Finding the biaxial strain in the (100) plane that gives Ti2NbRu4Mo (Pmmm) a target mean nearest-neighbour distance

For Ti2NbRu4Mo (Pmmm), the biaxial strain in the (100) plane giving a mean nearest-neighbour distance of 2.635 Å within 0.001 Å is sought through PBE calculations in the unnamed code. Runs are available at -3.6, -2.4, -1.2 and 0 % and at no intermediate values.

The first run, at 0 %, gives 2.659 Å. Physical reasoning sets the next step: stretching a crystal usually moves its atoms apart. As the value is too high, the search continues at -1.2 % and obtains 2.649 Å. A straight line through the last two runs reaches the target near -2.9 %. The nearest available setting, -2.4 %, gives 2.641 Å. The linear estimate from the last two runs is about -3.3 %. At -3.6 %, nearest to it, the result is 2.636 Å. This lies within the tolerance of the target, so the search ends after four runs.